The lattice parameter c of Ti2CN (Pmmn) is to be brought to 6.033 Å, within 0.008 Å, by choosing the share of Ti replaced by Pb. Each run is a GFN1-xTB calculation in tblite. Calculations can only be run at the following settings: 0, 6.25, 12.5 and 25 %.

Run 1 at 25 %: 7.667 Å. The first run, at the outermost setting, gave a value that is too high. With that, the search can only move in one direction. Next comes 6.25 %, with a result of 6.031 Å. The target of 6.033 Å is met at 6.25 % (6.031 Å), after two runs.